I looked for the biaxial strain in the (110) plane that brings the mean nearest-neighbour distance of RbLaTa2O7 (P4/mmm) to 2.122 Å, within 0.001 Å, using PET-OMAD-S in UPET 0.3.1. We can only run at 0, +1, +2 and +3 %, which means the closest match among those is the best we can report.

Starting at 0 %, the result is 2.111 Å. As the value is too low and stretching a crystal usually moves its atoms apart, the search shifts to +1 %. That run gave 2.115 Å. A straight-line fit to the last two runs points to about +2.7 %. The nearest setting is +3 %, with a result of 2.122 Å. That's within the tolerance, so the search is done.

Here is the complete set of runs in the order they were made:

```
strain (%),mean nearest-neighbour distance (Å)
0,2.111
1,2.115
3,2.122
```